Screening crystals of space group Imm2 for a target minimum optical phonon frequency

This section searches 9 crystals of space group Imm2 for one with a minimum optical phonon frequency of 255.6 cm⁻¹, within 8.0 cm⁻¹, calculating one candidate at a time with PET-MAD-S 1.6 in UPET.

The table below lists the bulk modulus of each candidate, taken from earlier calculations.

```
candidate,bulk modulus (GPa)
Zn3Cd2Te4Se,44.73
Al4Cu4Se7S,69.32
Be4CdSe4S,73.60
Zr2NbCN2,225.90
TiMoN2,255.00
Si4GePb,69.18
VMoN2,277.97
GaIn4Sb5,43.62
Al2GaSb2P,57.33
```

Among crystals of space group Imm2, a higher bulk modulus has mostly gone with a higher minimum optical phonon frequency in earlier results, and the search uses this as a guide.

The first candidate is Be4CdSe4S, with a minimum optical phonon frequency of 65.6 cm⁻¹. Since the result is too low, the next candidate has a higher bulk modulus. VMoN2, with 277.97 GPa, gives 257.0 cm⁻¹. That is close enough to 255.6 cm⁻¹, so the search stops after two runs.